This search targets a film height of 5.25 Å, within 0.01 Å, for Ga3Te2Se (single layer). The variable is the biaxial strain in its plane, and PBE calculations in GPAW supply each value. We restrict the runs to 0, +1.5, +3 and +4.5 %, and no intermediate settings are computed.

The search starts at 0 %, where the result is 5.32 Å. With the first run at the edge of the range and its value too high, every remaining candidate lies on one side. The search turns to +1.5 % and obtains 5.25 Å. The value now falls within the tolerance, which ends the search after two runs.